Question: which of 11 crystals that contain niobium has a band gap of 2.0 eV, within 0.1 eV? The band gap is calculated for one candidate at a time, with r2SCAN in GPAW. The crystal structures were relaxed beforehand with PBE.

Listed below is the mean atomic mass of every candidate, known in advance.

| candidate | mean atomic mass (u) |
|---|---|
| Ba2ScNbO6 (Fm-3m) | 50.85 |
| KNbSe2 (P6_3/mmc) | 72.49 |
| TaNb5N6 (P-6m2) | 60.79 |
| NaNbO3 (cubic perovskite) | 32.78 |
| HfNbC2 (Pmmn) | 73.85 |
| NbZn3 (Cu3Au type) | 72.26 |
| ZrNbC2 (P4/mmm) | 52.04 |
| Nb3AlGa2N8 (Pm) | 39.80 |
| NbMo (Imma) | 94.43 |
| NbPO5 (P4/nmm) | 29.12 |
| Li2NbPS6 (R3) | 33.01 |

Earlier results for crystals that contain niobium show that those with a higher mean atomic mass mostly have a smaller band gap. This guides the choice.

The first calculation, for TaNb5N6, gives 0.0 eV. The result is below target. Next comes NbPO5, whose mean atomic mass is lower at 29.12 u, and it gives 3.7 eV. Drawing a straight line through the two latest points gives a mean atomic mass of roughly 43.67 u. Nb3AlGa2N8, with 39.80 u, is nearest and yields 1.9 eV. Close enough to 2.0 eV, so this crystal is the answer. Stopped after three runs.